## Density of NiPd2PtGe4 (Pm) as a function of biaxial strain in the (100) plane

We want the biaxial strain in the (100) plane at which NiPd2PtGe4 (Pm) has a density of 10.157 g/cm³, with a tolerance of 0.030 g/cm³. Each run is a PBEsol calculation in the unnamed code. Runs can be done at -3, -1.5, 0, +1.5 and +3 %, and at no other setting.

The first run, at 0 %, gives 10.290 g/cm³.

The next run uses +3 % and gives 10.018 g/cm³. This choice follows from two facts: the value so far is too high, and stretching a crystal usually lowers its density.

The linear estimate from the last two runs is about +1.5 %. At +1.5 %, the nearest available setting, the result is 10.144 g/cm³.

The result meets the target of 10.157 g/cm³ within the tolerance. The search stops here.

The following table summarizes every run above, listed in the sequence in which it was done.

| strain (%) | density (g/cm³) |
|---|---|
| 0 | 10.290 |
| 3 | 10.018 |
| 1.5 | 10.144 |